The aim here is to find the thickness of a film with (010) faces at which the minimum direct gap of Cd4Te3Se (Cm) comes to 1.46 eV, within 0.04 eV. Each step is a PBE calculation run in VASP. Calculations are available only at 4.6, 6.9, 9.2 and 11.5 Å, so the answer has to be one of these settings.

Starting at 11.5 Å, we find 1.30 eV.

Too low at the outermost setting: the remaining candidates all lie on one side. Moving to 9.2 Å, we obtain 1.48 eV. Since this is within the tolerance of the target value, the search is complete after two runs.